The task is to locate the biaxial strain in the (001) plane at which FeNiPt2 (P4/mmm) reaches a strain normal to the plane of -0.97 %, with a tolerance of 0.20 %. Calculations were done with rMS-RPBEl in VASP 6.6.1. Only the following settings can be checked: -1.5, -0.75, +0.75 and +1.5 %.

At -1.5 %, the starting point, the result is 1.73 %.

So far the value is too high, and a crystal that is stretched in a plane usually gets thinner across it. On that basis -0.75 % is next. Outcome: 0.87 %.

Drawing a straight line through the last two results puts the target near +0.85 %. At +0.75 %, the nearest setting available, the result is -0.84 %.

The result meets the target (-0.97 %) within tolerance. Search complete.